The search covers 11 crystals that contain aluminium and stops at one whose mean nearest-neighbour distance is 1.7828 Å, within 0.0400 Å. Calculations use PET-OMat-S in UPET 0.3.1, one candidate per run. For all candidates, the mean atomic mass is known beforehand:

```
candidate            mean atomic mass (u)
AlGa4P4N (R3m)                      44.38
AlGaIn4As2P4 (C222)                 69.14
TiAl2Pt (Heusler)                   74.23
Al2PN (Ima2)                        24.74
Nb3AlCN3 (Pmm2)                     44.97
YSc2AlN4 (I-4m2)                    32.73
Al2In3Sb3P2 (Imm2)                  82.57
Al3InAg4Te8 (C2)                   103.00
Al7As5P2 (R3m)                      44.67
ScAlBN3 (P-3m1)                     20.79
AlBAsN (P3m1)                       31.68
```

Earlier results for crystals that contain aluminium show that those with a higher mean atomic mass mostly have a larger mean nearest-neighbour distance. The search uses this to choose the next candidate.

1. The first candidate is YSc2AlN4, with a mean nearest-neighbour distance of 2.1913 Å.
2. Since the value is above the target, a crystal with a lower mean atomic mass is chosen next. This is ScAlBN3, at 20.79 u, and it gives 1.7632 Å.

This crystal is the one that was looked for, and the search ends after two runs.